This section describes a search for the biaxial strain in the (001) plane that brings the volume per atom of Zr3AlN (Cmcm) to 17.326 Å³, with a tolerance of 0.020 Å³. All runs use PBE in VASP. No setting other than -1.5, -1, -0.5 and 0 % can be used in a run.

A first calculation at 0 % yields 17.574 Å³. The value obtained so far is too high. Since stretching a crystal usually gives it more volume, the next run is made with -1 %, which gives 17.340 Å³. The search therefore ends, the target of 17.326 Å³ having been reached within the tolerance after two runs.